Searching crystals that contain nitrogen for a given elastic constant C11

Our goal is to find, among 12 crystals that contain nitrogen, a crystal with an elastic constant C11 of 452 GPa, to within 10 GPa. The elastic constant C11 is calculated with PET-OMat-S in UPET, one candidate at a time.

Here is the formation energy for each candidate, known from earlier calculations:

| candidate | formation energy (eV/atom) |
|---|---|
| Al2PN (R-3m) | -0.4838 |
| LaIn2N3 (P-3m1) | -0.2683 |
| ZrTi3NbN5 (I4mm) | -1.5805 |
| CsZn4AsN2 (P4/mmm) | 0.0537 |
| TaNbVN3 (P-6) | -1.0167 |
| Ti4CN3 (Pm-3m) | -1.5756 |
| AlGa2BN4 (P-42m) | -0.7305 |
| Ta2WN3 (P-6) | -0.8176 |
| ZrMo2N3 (P6_322) | -0.7879 |
| CrFeN2 (P-4m2) | -0.3547 |
| Ga6AsN5 (P31m) | -0.3395 |
| Ta5MoN6 (P-6m2) | -1.0506 |

Earlier results for crystals that contain nitrogen show that those with a higher formation energy mostly have a lower elastic constant C11, and we use this to guide the choice.

We start with CrFeN2, and its elastic constant C11 comes out as 270 GPa. As the result falls short of the target, TaNbVN3, with a lower formation energy of -1.0167 eV/atom, is calculated next and gives 447 GPa. So TaNbVN3 is our crystal, with 447 GPa, close enough to 452 GPa. We needed two runs.